At which biaxial strain in the (100) plane would the density of HfPtSe4 (P2/m) come to 8.86 g/cm³, within 0.02 g/cm³? We answered this with PBE+D3(BJ) runs in VASP. Runs were possible only at -3.6, -2.4, -1.2 and 0 %.

A first run at -1.2 % gave 8.64 g/cm³.
The value was too low. Since stretching a crystal usually lowers its density, the next run used -2.4 %, which gave 8.76 g/cm³.
A straight line through the last two runs reached the target at about -3.4 %. The nearest available setting was -3.6 %, which gave 8.87 g/cm³.
That result lay close enough to the target of 8.86 g/cm³, so no further runs were made.

The following table records each run in the sequence in which it was performed.

```
strain (%)  density (g/cm³)
-1.2                   8.64
-2.4                   8.76
-3.6                   8.87
```